The share of Te replaced by Se needed for a target mean nearest-neighbour distance in PdTe2 (Pa-3)

We want the share of Te replaced by Se at which PdTe2 (Pa-3) has a mean nearest-neighbour distance of 2.6449 Å, to within 0.0060 Å. To find it we run PET-OMAD-S in UPET 0.3.1 at several settings. Calculations can be done at 0, 37.5, 50, 87.5 and 100 %, and at no other setting.

The first run, at 100 %, gives 2.4873 Å. The first run sat at one end of the available range and came out too low, so only settings on one side remain. The next run uses 50 % and gives 2.6282 Å. Since the last step fell short, the next setting is 37.5 %, beyond it. It yields 2.6444 Å. The result lies within the tolerance, and we stop the search at this point.